**Finding the biaxial strain in the (0001) plane that gives Ti5Sn3 (P6_3/mcm) a chosen in-plane stress**

The aim is to find the biaxial strain in the (0001) plane that brings the in-plane stress of Ti5Sn3 (P6_3/mcm) to 2.9 GPa, to within 0.7 GPa. Calculations use PBE in VASP. The available settings are -2.4, -1.2, +1.2 and +2.4 %, and runs are limited to these.

The first run, at −2.4 %, gives −7.3 GPa.

Next comes +1.2 %, chosen because more stretching needs more tensile stress and the value so far is too low. This run gives 3.1 GPa.

That is close enough to the target of 2.9 GPa, and the search stops here.

For exactly 2.9 GPa, interpolation between runs suggests about +1.13 %.